# Search among crystals that contain nitrogen for a target effective hole mass

To find which of 9 crystals that contain nitrogen reaches an effective hole mass of 1.66 mₑ within 0.05 mₑ, we ran mBJ calculations in VASP 6.6.1, one candidate at a time. Before these calculations, all structures had already been relaxed with PBE. The table below lists the band gap of each candidate, taken from earlier calculations.

| candidate | structure | band gap (eV) |
|---|---|---|
| ScAlGaN3 | Cmcm | 2.79 |
| YAlGaN3 | Cm | 3.47 |
| Y2Sc2AlInN6 | C2 | 2.03 |
| GaIn4N5 | R3m | 0.73 |
| ZrGe2N4 | R3m | 1.76 |
| Al6P5N | C222 | 1.92 |
| MgSiN2 | Pna2_1 | 5.34 |
| Na2CaIN | P4/mmm | 1.35 |
| ZrSiN2O | Cc | 4.15 |

Earlier results for crystals that contain nitrogen showed that those with a larger band gap mostly have a larger effective hole mass. This guided the choice of candidates.

For Na2CaIN, the first candidate, the result was 0.79 mₑ. Since the result was too low, we chose YAlGaN3, with a larger band gap (3.47 eV). Its result was 1.32 mₑ. Following a straight line through the last two points, we aimed for a band gap of about 4.83 eV. The nearest remaining crystal, MgSiN2 at 5.34 eV, gave 1.67 mₑ. This crystal met 1.66 mₑ, which ended the search after three runs.